At which biaxial strain in the (0001) plane does the isotopically pure lattice thermal conductivity at 300 K of AlInO3 (R3m) come to 27.62 W/(m K), within 0.30 W/(m K)? This was determined from PBEsol calculations in Quantum ESPRESSO. Apart from -1.5, -1, -0.5 and 0 %, no settings are accessible to the runs.

Starting at 0 %, the result is 26.73 W/(m K). A result that is too low at the edge of the range leaves only one direction open. Accordingly, −0.5 % was chosen next, giving 28.11 W/(m K). No available setting reaches the target of 27.62 W/(m K) within tolerance. It is bracketed by the neighbouring settings −0.5 % and 0 %, of which −0.5 % is closer, with 28.11 W/(m K). From a straight line between the two results, the target would be met at about −0.32 %.